The aim is the biaxial strain in the (0001) plane that brings the strain normal to the plane of Sc6InN7 (R-3m) to 1.0 % within 0.1 %. The calculations use PBEsol in VASP. Calculations are available only at -2, -1, +1 and +2 %.

At +2 %, the first calculation yields -1.0 %.
The value so far is too low. Since a crystal that is stretched in a plane usually gets thinner across it, the next run used +1 %, which gave -0.5 %.
A straight line through the last two runs reaches the target at about -2.0 %. The nearest available setting, -2 %, gives 1.0 %.
The result meets the target of 1.0 % within the tolerance, ending the search after three runs.